The question addressed here is at which biaxial strain in the (100) plane the density of AlWMo2 (P2/m) reaches 11.03 g/cm³, within 0.02 g/cm³, and calculations with SIESTA at the PBEsol level are used to answer it. Only the settings -1.6, -0.8, 0, +0.8 and +1.6 % are accessible to the calculations, which restricts the comparison to these points.

At 0 %, the initial calculation yields 10.91 g/cm³. The result so far was too low, and since stretching a crystal usually lowers its density, the next run used -1.6 %, which gave 11.12 g/cm³. The last two results, joined by a straight line, point to a setting of about -0.91 %. The nearest one, -0.8 %, gives 11.02 g/cm³. As this result falls within the tolerance around the target of 11.03 g/cm³, the search stopped at this point.